# Finding a wanted density of states near the Fermi level among crystals of space group R3m that contain phosphorus

I sought, among 12 crystals of space group R3m that contain phosphorus, a crystal with a density of states near the Fermi level of 0.259 states/eV per atom within 0.030 states/eV per atom. The density of states near the Fermi level was computed with PBEsol in CP2K, one candidate at a time.

For each candidate I already have the volume per atom from previous calculations, which the following table lists.

| candidate | volume per atom (Å³) |
|---|---|
| SnPbPCl | 27.3 |
| CdSiP2 | 22.0 |
| CdGeP2 | 23.4 |
| ZrHf2PC | 16.9 |
| GaSbAsP | 27.1 |
| CdSnP2 | 26.1 |
| GeSnPCl | 23.5 |
| CdPbP2 | 27.5 |
| In2SbP | 30.5 |
| Fe2PBr | 17.7 |
| In2Ni3PBr | 16.5 |
| In5Sb3PN | 29.2 |

Earlier results for crystals of space group R3m that contain phosphorus show that those with a larger volume per atom mostly have a lower density of states near the Fermi level. I use this to guide the choice of the next candidate. A first calculation, for SnPbPCl, gives 0.060 states/eV per atom. Since the value falls short of the target, the next candidate should have a smaller volume per atom. I chose GeSnPCl (23.5 Å³) and obtained 0.068 states/eV per atom. As the value is too low, I went on to CdSiP2, whose volume per atom of 22.0 Å³ is smaller. The calculation gives 0.251 states/eV per atom. The search is over: this is the crystal that meets the target of 0.259 states/eV per atom.